To see at which pressure Ba2TiSnO6 (P4/mmm) attains a volume per atom of 12.371 Å³, within 0.050 Å³, we run a sequence of calculations with rigid-ion Morse in LAMMPS 22 Jul 2025. It is worth stating the constraint explicitly: the only settings available for runs are 0, 4, 8 and 16 GPa.

We begin at 4 GPa and obtain 13.099 Å³.

The value so far is too high. Since pressure lowers the volume per atom, the next setting should lie on the side this indicates, and so we take 16 GPa, which gives 12.347 Å³.

The result is close enough to the target of 12.371 Å³, and no further runs are needed.